The question for Mn3Co3Sn2 (P-4m2) is this: at which biaxial strain in the (001) plane does its density come to 9.08 g/cm³, within 0.01 g/cm³? Calculations with PBEsol in VASP will tell us. The calculations, however, can be carried out only at -2.4, -1.6, -0.8 and 0 %, so any answer has to come from among these settings.

The first run, at 0 %, gives 9.01 g/cm³. So far the result is too low. Physics tells us that stretching a crystal usually lowers its density, and following that hint we move to -1.6 %, where the value comes out at 9.14 g/cm³.

Fitting a straight line to the last two points, we expect the target at about -0.86 %, so the next run is at -0.8 %, the nearest available setting. It yields 9.07 g/cm³. This meets the target of 9.08 g/cm³ within the tolerance, which brings the search to an end.